Goal: find the pressure at which the change in volume per atom of Ga2InAs3 (Imm2) is −1.3 %, give or take 0.2 %. The calculations are done with GFN1-xTB in tblite. The available settings are 0.5, 1, 1.5 and 2 GPa, and no others can be run.

At 1 GPa, the first calculation gives −1.6 %.

The value is too low, but one run does not show the direction. We try 2 GPa next and get −3.1 %.

That moved away from the target, so we switch to the other side and try 0.5 GPa. The result is −0.8 %.

No setting hits the target here. 0.5 GPa and 1 GPa sit next to each other and their results bracket −1.3 %, yet both miss the tolerance. The nearest one is 1 GPa, at −1.6 %, and interpolating linearly between them puts the target at roughly 0.81 GPa.